### Setting the mean nearest-neighbour distance of Sc3Al3Ga5BN12 (P31m) by biaxial strain in the (10-10) plane

This search determines the biaxial strain in the (10-10) plane that brings the mean nearest-neighbour distance of Sc3Al3Ga5BN12 (P31m) to 1.849 Å (tolerance 0.001 Å). Each run is an r2SCAN calculation in the unnamed plane-wave code. Runs are available only at -3, -2, -1 and 0 %.

A first calculation at 0 % yields 1.874 Å. The result so far is too high. Since stretching a crystal usually moves its atoms apart, the next run uses -2 %, which gives 1.856 Å. A straight line through the last two runs reaches the target at about -2.8 %. The nearest available setting, -3 %, gives 1.849 Å. The search is complete after three runs, since this value is within the tolerance.